Sought: which of 12 crystals of space group P-43m has a density of 4.79 g/cm³, within 0.09 g/cm³. The density is calculated with SevenNet-0 in SevenNet 0.13.0, one candidate at a time. Each candidate's mean atomic mass is known from the start. The values are as follows.

| candidate | mean atomic mass (u) |
|---|---|
| Mg4Se3S | 46 |
| Ga4As3P | 67 |
| CdNiAg3Se4 | 90 |
| CdNiCu3Se4 | 75 |
| NaLiZn3Te4 | 82 |
| Zn3CdTe4 | 102 |
| GaIn3P4 | 67 |
| Li4Zn4AsP3 | 38 |
| Ti4H3F5 | 24 |
| Ti4Co3Ni5Sn4 | 71 |
| Na3CaLuSe4 | 67 |
| Al4SbAs3 | 57 |

Earlier results for crystals of space group P-43m show that those with a higher mean atomic mass mostly have a higher density. This was used to guide the choice. A first calculation, for CdNiAg3Se4, gives 5.84 g/cm³. Above target, so the next candidate has a lower mean atomic mass: CdNiCu3Se4 at 75 u, giving 5.82 g/cm³. Too high. Next comes Al4SbAs3, whose mean atomic mass is lower (57 u). Result: 3.78 g/cm³. Since the last value falls short of the target, a candidate with a higher mean atomic mass is chosen. Ti4Co3Ni5Sn4 (71 u) gives 8.31 g/cm³. The result is too high, so a crystal with a lower mean atomic mass is taken next: Ga4As3P, with 67 u. It gives 4.84 g/cm³. With this, a crystal matching the target of 4.79 g/cm³ is identified. The search ends here.